This entry seeks the pressure at which TiNbAlRu (F-43m) has a lattice parameter a of 6.327 Å. A deviation of 0.006 Å is accepted. The runs use MACE-MPA-0 in MACE. Only the settings 0, 2.5, 5, 7.5 and 10 GPa are available for runs.

A first calculation at 10 GPa yields 6.244 Å.

The result up to now is too low. The relevant fact is that pressure usually shortens the lattice parameters. This points toward 5 GPa. At 5 GPa the value is 6.296 Å.

By a linear estimate, the target lies near 2.0 GPa. The next run uses 2.5 GPa, which is nearest. It gives 6.325 Å.

The run at 2.5 GPa gives 6.325 Å. This is close enough to 6.327 Å. In total, three runs were needed.